# A target minimum direct gap among films that contain hafnium

Here we have 11 films that contain hafnium, and we want the one whose minimum direct gap is 3.60 eV, give or take 0.08 eV. The minimum direct gap of each candidate gets calculated with PBEsol in Quantum ESPRESSO 7.5, one after the other.

So we start from what earlier calculations give for the mean nearest-neighbour distance of each candidate:

```
candidate       crystal structure                    film  mean nearest-neighbour distance (Å)
Hf3Ge2O10(001)                  –  8 Å, Ge at the surface                               1.8886
HfO2(100)                       –   7 Å, O at the surface                               2.0086
Y2HfSiO7(010)                  Cm                  13.8 Å                               1.8519
HfSO(001)                   P2_13                  11.3 Å                               2.1644
HfMoO5(100)                Pmn2_1                   3.8 Å                               1.8530
Sr2HfTiO6(100)               I4/m                  11.2 Å                               2.0409
HfNbNO3(100)                 P2_1                   5.0 Å                               1.9516
HfSiO4(110)              I4_1/amd                  11.6 Å                               1.7161
MgHf2O5(001)                 Cmcm                  10.4 Å                               1.9600
HfSnO4(010)                P2_1/c                   9.6 Å                               2.0115
Hf3S2O4(001)                    –   8 Å, S at the surface                               2.1230
```

We can lean on earlier results here. For films that contain hafnium, a larger mean nearest-neighbour distance mostly comes with a smaller minimum direct gap. The first candidate is Hf3S2O4(001), and it gives 2.08 eV. The result lies below the target. The next candidate therefore has a smaller mean nearest-neighbour distance, namely Hf3Ge2O10(001) at 1.8886 Å, and gives 2.57 eV. Below the target. Next is HfSiO4(110), whose mean nearest-neighbour distance is smaller at 1.7161 Å, giving 4.60 eV. If the change between the last two results were linear, the target would sit at a mean nearest-neighbour distance of about 1.8011 Å. Among those left, Y2HfSiO7(010) is closest at 1.8519 Å. It gives 4.04 eV. The value is too high. A crystal with a larger mean nearest-neighbour distance is taken next, HfMoO5(100) (1.8530 Å), and gives 2.74 eV. Between 1.8519 Å and 1.8530 Å: that's the mean nearest-neighbour distance the wanted crystal should have, judging by the results and the rule we followed. Unfortunately, none of the untried candidates has a mean nearest-neighbour distance in that interval, so there's nothing left to pick. Of the five runs we made, the one that got nearest was for Y2HfSiO7(010), at 4.04 eV.